The question is at which strain along [001] under uniaxial stress the uniaxial stress of Sn3SeS2 (C2/m) reaches 1.18 GPa, within 0.10 GPa. I answered it with rev-vdW-DF2 calculations in VASP 6.6.1. The only settings I can do runs at are -2, -1, +1 and +2 %.

I started at −2 % and got −1.23 GPa. The current value is too low. I went to −1 % because more stretching needs more tensile stress, and that run returned −0.61 GPa. Fitting a straight line to the last two points puts the target near +1.9 %, so I ran the closest available setting, +2 %, and got 1.15 GPa. That meets the target within the tolerance, after three runs.